For TiAg (P4/nmm), the task is to tune the biaxial strain in the (001) plane until the density is 7.547 g/cm³, within 0.010 g/cm³. Each setting is calculated with r2SCAN in the unnamed plane-wave code. The available settings are -1.5, 0, +1.5 and +3 %, and any answer must come from this list.

Our first calculation was done at +3 %. It gives 7.372 g/cm³. Our current value was too low. Physics helps here: stretching a crystal usually lowers its density. That fixes the side of the next setting, 0 %, and the run there gave 7.550 g/cm³. The value is within the tolerance, and we stopped the search at this point, after two runs in total. Interpolated between the calculated points, the value 7.547 g/cm³ is reached at roughly +0.05 %.